## Worked example: searching films that contain indium for a given ionisation energy

The task is to find, among 11 films that contain indium, a crystal whose ionisation energy is 5.59 eV within 0.06 eV. Each candidate is computed in turn with PBEsol in VASP.

The band gap of each candidate is known from earlier calculations and is listed in the table below.

```
candidate           crystal structure                    film  band gap (eV)
YScInN3(110)                     I4mm                   7.0 Å           0.86
GaInSb2(11-20)                      –  9 Å, Sb at the surface           0.91
AlInP2(010)                        Cm                   8.0 Å           1.78
Al2In3As3P2(11-20)                R3m                   8.3 Å           1.21
In2BiP(11-20)                     R3m                   8.8 Å           0.63
GaIn2BiSb2(010)                  Imm2                   4.6 Å           0.54
MgGaInO4(11-20)                   R3m                   8.4 Å           1.79
Al2In3P5(11-20)                   R3m                   8.1 Å           1.30
ScInO3(11-20)                     R3m                   5.1 Å           1.94
MgAlInO4(11-20)                   R3m                   4.9 Å           1.73
ScAl2InO6(010)                 P2_1/c                   7.7 Å           2.36
```

Among films that contain indium, earlier results show that the ionisation energy is mostly higher where the band gap is larger. This rule guides the search.

To start, we take In2BiP(11-20), which gives 4.53 eV.

To bring the value up, the next candidate has a larger band gap: Al2In3As3P2(11-20) (1.21 eV). It returns 5.28 eV.

From a linear estimate, the target corresponds to a band gap near 1.45 eV. The closest remaining crystal is Al2In3P5(11-20), at 1.30 eV, and its result is 5.45 eV.

As the value falls short of the target, the next candidate should have a larger band gap. This is AlInP2(010), at 1.78 eV, which gives 5.56 eV.

Here we have found the crystal in question, and no further run is needed.